At which biaxial strain in the (0001) plane does the in-plane stress of WMoS4 (P-6m2) reach -6.04 GPa, within 0.60 GPa? Calculations with PBE+D3(BJ) in VASP 6.6.1 answer this. The accessible settings are limited to -2, -1, +1 and +2 %.

First run: +1 %, with 2.83 GPa. So far the value is too high, and more stretching needs more tensile stress. This points to -1 %, which gives -3.05 GPa. A linear estimate from the last two runs puts the target near -2.0 %. The closest setting available is -2 %, which gives -6.33 GPa. The result is within the tolerance, so the search stops here, after three runs.